### Share of Ge replaced by Si as a means of setting the lattice parameter a of ZnGeAs2 (Ama2)

The question addressed here is what share of Ge replaced by Si gives ZnGeAs2 (Ama2) a lattice parameter a of 8.094 Å, allowing a deviation of 0.006 Å. It is answered by calculations with SevenNet-l3i5 in SevenNet. The setting may take the values 0, 25, 50, 75 and 100 % and no others.

A first calculation at 0 % gives a value of 8.171 Å. The value from the first run, taken at an end of the range, was too high. Since the search cannot go further in that direction, it proceeds to 50 %, where the value is 8.122 Å. The last two runs, joined by a straight line, point to approximately 79 %. At 75 %, the closest available setting, the value is 8.096 Å. This value meets the target within the tolerance, and the search is therefore complete.